Among 11 crystals of space group R3m, we look for a density of 4.570 g/cm³, within 0.100 g/cm³. Calculations with MACE-MPA-0 in MACE handle one candidate at a time. The following table lists the known mean atomic mass of each candidate:

| candidate | mean atomic mass (u) |
|---|---|
| SiGe2C | 46 |
| TiN | 31 |
| TaNbMnMo3 | 103 |
| Si6PbC7 | 33 |
| HfTaAl4C5 | 48 |
| Co2PdRu2Si10 | 47 |
| CaZn3O4 | 38 |
| BaHfSe2 | 118 |
| Mg4HgSe2S3 | 55 |
| HgS | 116 |
| Al5As4P | 47 |

For crystals of space group R3m, the mean atomic mass and the density tend to rise together. Earlier results show that a higher mean atomic mass mostly means a higher density. The search follows that hint.

First up is SiGe2C, with a result of 4.822 g/cm³. The result is too high. The next pick is CaZn3O4, with a lower mean atomic mass of 38 u. It returns 4.524 g/cm³. This crystal matches 4.570 g/cm³ closely enough. The search is over.